Which of 14 crystals that contain titanium has a Debye temperature of 559.42 K, within 20.00 K? The Debye temperature is calculated for one candidate at a time, with PET-OMat-S in UPET 0.3.1.

The table lists the known mean atomic mass of each candidate:

| candidate | structure | mean atomic mass (u) |
|---|---|---|
| Ti2Ni2PtSi | P2_1/m | 73 |
| TiAl2 | fluorite | 34 |
| Ti2NbCo4Ag | P2/m | 67 |
| TiCrCN | Pmmm | 31 |
| TiNb3O8 | P2/m | 38 |
| TiTaNbCo9 | P4mm | 71 |
| TiMoHN | R3m | 40 |
| TiAl2Co | P4/mmm | 40 |
| TiNbGe2 | Pmmm | 72 |
| TiCo6Si3Ge3 | P-6m2 | 54 |
| TiCo8W3 | P3m1 | 89 |
| TiWC | P3m1 | 81 |
| TiAlC2 | R-3m | 25 |
| TiAlAg2 | P4/mmm | 73 |

A rule from earlier results applies to crystals that contain titanium. Those with a higher mean atomic mass mostly have a lower Debye temperature. So the mean atomic mass guides the choice.

For TiMoHN, the first candidate, the calculation gives 646.15 K. Above target, so the search turns to a higher mean atomic mass. TiCo6Si3Ge3 has 54 u and gives 566.15 K. That is close enough to 559.42 K. The search ends after two runs.